Which of 15 crystals that contain tin comes to a minimum optical phonon frequency of 69 cm⁻¹, within 3 cm⁻¹, is found by calculating the candidates one after another with PET-OMat-S in UPET. Earlier calculations already provide the bulk modulus of each candidate, as listed below.

```
candidate    structure  bulk modulus (GPa)
Ge5Sn2C            R3m                58.7
Ge2SnPb            R3m                40.2
Ca2Hf2SnCl5       Immm                47.6
Si5Sn2C           Cmm2                81.1
Ru4SiSn3            R3               150.1
EuSnN2            P3m1                83.1
GeSnPb2           P3m1                30.3
HfSnS4          I4_1/a                87.5
Si5Sn2C             Pm                78.5
Si11Sn              C2                80.6
NiCuSnBi          P3m1                83.2
Al4Sn             R-3m                58.1
Ge5SnN8            I-4               163.8
Ni2Cu3AgSn2       Pmm2               115.9
Si4GeSnC4         Imm2               147.2
```

Earlier results for crystals that contain tin show that those with a higher bulk modulus mostly have a higher minimum optical phonon frequency as well. This trend guides the choice among the candidates.

The calculation for Si11Sn, the first candidate, gives 101 cm⁻¹. This is too high, so the next candidate should have a lower bulk modulus: GeSnPb2, with 30.3 GPa. It gives 25 cm⁻¹. Joining the last two results with a straight line points to a bulk modulus near 59.4 GPa. The closest remaining candidate is Ge5Sn2C, at 58.7 GPa, which yields 41 cm⁻¹. To bring the value up toward the target, we take Si5Sn2C (Pm), with a higher bulk modulus of 78.5 GPa. Its result is 68 cm⁻¹. With this, the target of 69 cm⁻¹ is met within the tolerance, and the search among the crystals is over.